Matching a wanted band gap with one of the crystals of space group I-42m that contain oxygen

The task: among 13 crystals of space group I-42m that contain oxygen, find one with a band gap of 2.351 eV, within 0.100 eV. Each candidate takes a PBEsol calculation in VASP, run one after another.

The table below lists the formation energy of every candidate, taken from earlier calculations.

| candidate | formation energy (eV/atom) |
|---|---|
| KTi2BiO6 | -2.50 |
| NaScZr2O6 | -3.13 |
| SrEuTi2O6 | -3.31 |
| NaTi2BiO6 | -2.50 |
| ZrHf2SnO8 | -3.12 |
| TaNb3Ga4O16 | -2.40 |
| LaLuAl2O6 | -3.38 |
| Rb2KVO8 | -1.39 |
| Y2ZrPbO6 | -2.80 |
| ScAl2InO6 | -2.71 |
| BaTiAl2O6 | -2.84 |
| Zn3CdO4 | -1.35 |
| Zr2HfGeO8 | -3.16 |

Among crystals of space group I-42m that contain oxygen, a higher formation energy mostly goes with a smaller band gap, according to earlier results. This helps us choose.

1. Candidate one is TaNb3Ga4O16, and its band gap is 1.808 eV.
2. Since the value is too low, the next candidate has a lower formation energy: Y2ZrPbO6 with -2.80 eV/atom, giving 2.308 eV.

That is close enough to the target of 2.351 eV, so this crystal is the answer.